**Finding the pressure at which ZnSnO2 (Pm) reaches a target lattice parameter b**

Calculations with r2SCAN+D3(BJ) in VASP are used to determine the pressure at which the lattice parameter b of ZnSnO2 (Pm) equals 3.095 Å, within a tolerance of 0.010 Å. Each run must use one of the following settings: 0, 4, 8, 12 and 16 GPa.

A first calculation is made at 0 GPa. The result is 3.356 Å. The value obtained so far is too high. Since pressure usually shortens the lattice parameters, the next run uses 8 GPa, which gives 3.197 Å. According to a straight line through the last two points, the target lies at roughly 13.1 GPa. At 12 GPa, the nearest available setting, the value is 3.146 Å. A linear estimate from the last two runs places the target near 16.0 GPa. We therefore run at 16 GPa, the closest setting available, and obtain 3.097 Å. This result lies within the tolerance of the target, and the search ends here.

The table below lists all runs described above, in the order in which they were carried out.

```
pressure (GPa),b (Å)
0,3.356
8,3.197
12,3.146
16,3.097
```